This search varies the share of Al replaced by B for Al3Ga3Sb5As (Cm). The target is a lattice parameter b of 3.915 Å, give or take 0.020 Å. The calculations use LDA in the unnamed plane-wave code. The settings available for runs are 0, 33.3, 66.7 and 100 %, and no others.

First run: at 66.7 %, the value is 4.012 Å.

The value is above the target. The direction is not yet known, so a second run follows at 0 %. It gives 4.256 Å.

A linear estimate from the last two runs points to about 93 %. We run at 100 %, the closest setting available. The result is 3.909 Å.

This is close enough to the target of 3.915 Å. The search is complete.